Candidates for a target formation energy among crystals that contain hafnium

Target: a formation energy of −0.810 eV/atom, within 0.100 eV/atom, among 14 crystals that contain hafnium. Each candidate is calculated separately with WC in GPAW. For each candidate, the mean nearest-neighbour distance from earlier calculations is as follows.

```
candidate                  mean nearest-neighbour distance (Å)
HfCu (CsCl type)                                        2.7745
BaSrHf2O6 (Fm-3m)                                       2.2425
HfW3C2 (P6_3/mmc)                                       2.2757
HfTiN2 (P4/mmm)                                         2.1905
HfTiNb2Ge8 (C222)                                       2.6388
Ca2ZrHfS6 (R3)                                          2.5765
HfGeO3 (cubic perovskite)                               2.2049
HfTaC2 (P4/mmm)                                         2.2595
CaHfS3 (R32)                                            2.5760
HfZnO3 (R-3)                                            2.0368
HfO2 (I4_1/amd)                                         2.0608
HfTlIrRu (F-43m)                                        2.7983
HfO2 (fluorite)                                         2.1862
HfTaB2 (P4/mmm)                                         2.3365
```

Trend for crystals that contain hafnium from earlier results: larger mean nearest-neighbour distance, mostly higher formation energy. The search follows this trend.

First, HfTiN2 is calculated, giving −1.847 eV/atom. This is too low, so a crystal with a larger mean nearest-neighbour distance is next: HfTaB2, with a mean nearest-neighbour distance of 2.3365 Å. It gives −0.560 eV/atom. A straight line through the previous two results gives a mean nearest-neighbour distance of about 2.3081 Å for the target. Next is HfW3C2 (2.2757 Å), the nearest remaining, with 0.095 eV/atom. With HfW3C2 the result moved away from the target. The dependence on mean nearest-neighbour distance is only approximate, and further candidates are tried. Since the result exceeds the target, the search turns to HfGeO3, whose mean nearest-neighbour distance is smaller, at 2.2049 Å. Its result is −2.141 eV/atom. A straight line through the last two results puts the target at a mean nearest-neighbour distance of about 2.2470 Å. Of the remaining candidates, BaSrHf2O6 comes nearest (2.2425 Å). It gives −3.395 eV/atom. The rule fails for BaSrHf2O6, whose result is further from the target. The mean nearest-neighbour distance is not all that counts. Since the result falls short of the target, the search turns to HfTaC2, whose mean nearest-neighbour distance is larger, at 2.2595 Å. Its result is −0.855 eV/atom. This crystal satisfies the tolerance for the target value −0.810 eV/atom, which ends the search after six runs.